## On the shear strain between [0001] and [1-100] at which CdS (wurtzite) attains a set isotopically pure lattice thermal conductivity at 300 K

Sought: the shear strain between [0001] and [1-100] at which the isotopically pure lattice thermal conductivity at 300 K of CdS (wurtzite) reaches 13.40 W/(m K), within 0.04 W/(m K). This is answered by calculations with PBEsol in VASP 6.6.1. No settings other than 0, +0.75, +1.5 and +2.25 % are available for runs.

The search begins at +0.75 %, which gives 13.57 W/(m K). Too high. Since one run does not show which way to go, 0 % is tried next and gives 14.78 W/(m K).

The step went the wrong way, so +1.5 %, on the other side, is tried next. It gives 13.51 W/(m K). The step went the right way and fell short, so +2.25 % is tried next. It gives 13.41 W/(m K). The target is met at +2.25 %, with 13.41 W/(m K), after four runs.